The lattice parameter a of Cu4AgAs3S4 (Pm) should reach 5.448 Å, within 0.020 Å. The pressure needed for this is found by PBE calculations in CP2K. Only the settings 0, 2, 4 and 8 GPa are accessible to the calculations.

A first run at 8 GPa gives 5.069 Å. The value so far is too low. Since pressure usually shortens the lattice parameters, the next setting is 2 GPa, which gives 5.394 Å. The last step went the right way but not far enough, so 0 GPa is next. It gives 5.490 Å. Settings 0 GPa and 2 GPa are neighbours, and their results lie on either side of the target, 5.448 Å. Neither is within tolerance, so no setting qualifies. The closest result is 5.490 Å, for 0 GPa, and a straight line between the two reaches the target at about 0.9 GPa.